# Selecting from crystals of space group Pnma by band gap on the k-point mesh

Among 10 crystals of space group Pnma, we look for one whose band gap on the k-point mesh is 2.37 eV, allowing 0.10 eV. Each candidate's band gap on the k-point mesh is calculated in turn using PBE+U in VASP. Zero stands for any gap under 0.1 eV.

For reference, the table lists the formation energy of each candidate, taken from earlier calculations.

| candidate | formation energy (eV/atom) |
|---|---|
| RbCoCu2O3 | −1.07 |
| GdCrO3 | −3.16 |
| NaNiPO4 | −2.33 |
| GdAu2Sn4 | −0.31 |
| HoNiO3 | −2.53 |
| EuPtSn | −0.87 |
| SrCoGeO4 | −2.31 |
| Mn2BO3F | −2.56 |
| GdWBC | −0.18 |
| SrVGeO4 | −2.56 |

Since earlier results for crystals of space group Pnma show that a higher formation energy mostly comes with a smaller band gap on the k-point mesh, we choose the next candidate with this in mind.

For the first candidate, HoNiO3, the calculation gives 0.00 eV.

As this falls short, the next choice is GdCrO3, whose formation energy of −3.16 eV/atom is lower, and its result is 3.10 eV.

The result is too high, so we pick Mn2BO3F, which has a higher formation energy of −2.56 eV/atom. Its calculation gives 2.41 eV.

The search is thus finished after three runs, since this crystal is the one we set out to find.